## Finding the pressure at which Ta2C (CdI2 type) reaches a wanted basal-plane Drude plasma energy

For Ta2C (CdI2 type), we ask which pressure gives a basal-plane Drude plasma energy of 3.513 eV, with a tolerance of 0.010 eV, and answer it with PBE runs in VASP. Runs can be performed at 0, 5, 10, 15 and 20 GPa, but not at any intermediate setting.

Starting at 0 GPa, we obtain 3.409 eV. The first run used an end setting of the range and gave a value that is too low, so only settings on one side remain. We therefore continue with 10 GPa, which gives 3.538 eV. The results at 0 GPa and 10 GPa bracket the target. At 5 GPa, between the two, we obtain 3.470 eV. Between the neighbouring settings 5 GPa and 10 GPa the result passes through 3.513 eV, yet neither run falls within the tolerance. Of the two, 10 GPa is closer, giving 3.538 eV. Interpolating linearly, we expect the target at roughly 8.2 GPa.